## Setting the volume per atom of CoBiO3 (P4mm) through the strain along [110] under uniaxial stress

For CoBiO3 (P4mm), a volume per atom of 11.81 Å³ is wanted, within 0.01 Å³. The strain along [110] under uniaxial stress that gives it is found from PBE calculations in the unnamed plane-wave code. Available settings: -4.5, -3, -1.5 and 0 %. No other settings can be run.

The search is started at 0 %. The result is 11.85 Å³. The present value is too high. The side to search is set by a known relation: stretching a crystal usually gives it more volume. Accordingly -3 % is used. It yields 11.77 Å³. The last two runs are joined by a straight line. It meets the target at about -1.5 %. At -1.5 %, the nearest setting, 11.82 Å³ is found. The result is close enough to 11.81 Å³, and the search is complete.